The pressure at which Nb2Pb4O9 (P-3m1) attains a prescribed band gap

At which pressure does Nb2Pb4O9 (P-3m1) reach a band gap of 2.691 eV, within 0.030 eV? This is answered with r2SCAN calculations in VASP. Only the settings 0, 2, 4 and 8 GPa are available for calculation.

Run 1 is at 8 GPa and gives 2.099 eV. At the starting setting, which lies at one end of the range, the value came out too low. All remaining candidates lie on one side of this setting. Of these, 2 GPa was run next. Its result is 2.543 eV. From a straight line through the last two results, the target lies at about 0.0 GPa. The next run is at 0 GPa and gives 2.699 eV. This result matches the target of 2.691 eV within the tolerance. The search ends here, after three runs.